Among 12 crystals of the CdI2 type, a crystal with a lattice parameter c of 6.262 Å, within 0.090 Å, was sought. Candidates were calculated one after another using PET-MAD-S 1.6+D3(BJ) in UPET. Values of mean atomic mass, available in advance for all candidates, are listed here.

| candidate | mean atomic mass (u) |
|---|---|
| NiO2 | 30 |
| ZrS2 | 52 |
| BaI2 | 130 |
| HfSe2 | 112 |
| CdCl2 | 61 |
| MgBr2 | 61 |
| SnS2 | 61 |
| PbI2 | 154 |
| MgCl2 | 32 |
| ZrSe2 | 83 |
| PdO2 | 46 |
| SnSe2 | 92 |

Earlier results for crystals of the CdI2 type showed that those with a higher mean atomic mass mostly had a larger lattice parameter c. This guided the choice of candidates. ZrSe2 was calculated first and gave 6.114 Å. The result was below the target, so the next candidate had a higher mean atomic mass. This was SnSe2 (92 u), which gave 6.168 Å. A straight line through the last two results gave about 108 u for the mean atomic mass at the target. The candidate left closest to this was HfSe2, at 112 u, and it gave 6.210 Å. Its result lay close enough to the target of 6.262 Å, so this was the crystal that was looked for.